Which of the crystals of space group P6_3/mmc meets the longitudinal speed of sound requirement

We calculate the longitudinal speed of sound of 13 crystals of space group P6_3/mmc one by one with PET-OMat-S in UPET 0.3.1 until one lands within 0.20 km/s of 4.80 km/s.

Earlier calculations supply the mean nearest-neighbour distance for every candidate. The table collects these values.

| candidate | mean nearest-neighbour distance (Å) |
|---|---|
| Nb2AlN | 2.3684 |
| ScTl3C3 | 2.3615 |
| Nb2PbC | 2.4321 |
| TiCoSn | 2.6288 |
| Ti4SiN3 | 2.1717 |
| Al3Rh | 2.5225 |
| ScGa3C3 | 2.1025 |
| ScInS2 | 2.7414 |
| Zr2HfN3 | 2.2845 |
| Hf3Ta2Si | 2.6500 |
| ScIn3C3 | 2.2925 |
| Na3As | 2.9662 |
| ScMoC2 | 2.2022 |

Earlier results for crystals of space group P6_3/mmc show that a larger mean nearest-neighbour distance mostly goes with a lower longitudinal speed of sound. This guides the choice of the next candidate. Starting with ScMoC2, we obtain 8.14 km/s. The result exceeds the target. We move to a larger mean nearest-neighbour distance and take ScInS2 (2.7414 Å), which yields 4.50 km/s. The straight line through the two latest results hits the target near a mean nearest-neighbour distance of 2.6970 Å. Hf3Ta2Si, at 2.6500 Å, is the nearest remaining choice and returns 4.06 km/s. The value for Hf3Ta2Si goes the wrong way despite its mean nearest-neighbour distance. The rule of thumb has limits, and the search carries on. To raise the value, we pick a crystal with a smaller mean nearest-neighbour distance, Al3Rh at 2.5225 Å. It gives 6.37 km/s. From the last two results, a linear estimate gives a mean nearest-neighbour distance of about 2.6092 Å. The closest candidate left is TiCoSn (2.6288 Å), which gives 4.80 km/s. The result lies within the tolerance, so this is the crystal we look for, found after five runs.